We look for the biaxial strain in the (0001) plane at which HfMoN2 (P-6m2) has a mean nearest-neighbour distance of 2.1844 Å, within 0.0020 Å, using PBE calculations in VASP. Calculations are available only at the following settings: -2, -1, 0, +1 and +2 %.

We start at 0 % and obtain 2.2020 Å.

The value so far is too high. Since stretching a crystal usually moves its atoms apart, the next run moves to -1 %, which gives 2.1936 Å.

The last two runs, joined by a straight line, point to about -2.1 %. The run at -2 %, the nearest setting, gives 2.1852 Å.

With this value inside the tolerance, no further runs are needed.

The runs described above are gathered here, with the earliest first.

| strain (%) | mean nearest-neighbour distance (Å) |
|---|---|
| 0 | 2.2020 |
| -1 | 2.1936 |
| -2 | 2.1852 |